In this example we wanted to know at which biaxial strain in the (001) plane the density of SiC (rock salt) reached 3.906 g/cm³, within 0.007 g/cm³. We answered this with PBEsol calculations in VASP 6.6.1. We could only run calculations at 0, +1, +2 and +3 %, so we limited the search to these settings.

We began with a run at 0 %, which gave 4.048 g/cm³. We were too high at this stage. Since stretching a crystal usually lowers its density, we moved to +1 %, on the side that should correct this. That run gave 4.002 g/cm³. A straight line through the last two runs reached the target at about +3.1 %. The nearest setting available was +3 %, which gave 3.903 g/cm³. That was close enough, and the search ended here.